# Search over number of layers for a target band gap in LiBiBr2Cl2 (Cmmm)

Sought here is the number of layers at which LiBiBr2Cl2 (Cmmm) attains a band gap of 2.617 eV, within 0.010 eV, as calculated with PBE+D3(BJ) in the unnamed code. Only the following settings are available for the runs: 1, 2, 3 and 5 layers.

The search begins at 3 layers, which gives 2.655 eV. Since the value is too high and the direction is not yet known, a second run follows at 2 layers, giving 2.824 eV. The last step went the wrong way, so the next run is at 5 layers, on the other side. It gives 2.620 eV. This lies within the tolerance, and the search ends here.